There are 11 crystals that contain germanium to choose from. We want a band gap of 1.11 eV, with a tolerance of 0.10 eV. SIESTA 5.4.2 computes one candidate at a time with PBEsol+D3.

The mean nearest-neighbour distance of every candidate is known from earlier calculations. It is shown below.

```
candidate,structure,mean nearest-neighbour distance (Å)
MgGeN2,R-3m,2.09
Ge3Sn3N8,Pm,1.91
In2Ge2O7,C2/m,1.84
GeSnTe4,I-4,2.67
Ge2Se6C,C222,2.20
Si3Ge3N8,Pm,1.77
MgGeN2,Pna2_1,1.92
K2Ag2SiGeO6,C2,1.95
Si2GeN4,P2_1/m,1.75
ZnGeBr6,R3,2.53
Zn4Ge2SnPbAs8,C2,2.46
```

For crystals that contain germanium, mean nearest-neighbour distances and band gaps mostly move in opposite directions in earlier results. So a larger mean nearest-neighbour distance points to a smaller band gap. The choice follows this rule.

First candidate: In2Ge2O7, with a band gap of 1.75 eV. The value is too high. We choose K2Ag2SiGeO6, whose mean nearest-neighbour distance is larger, at 1.95 Å. It returns 1.18 eV. K2Ag2SiGeO6 gives 1.18 eV, which meets the target. The answer is K2Ag2SiGeO6, after two runs.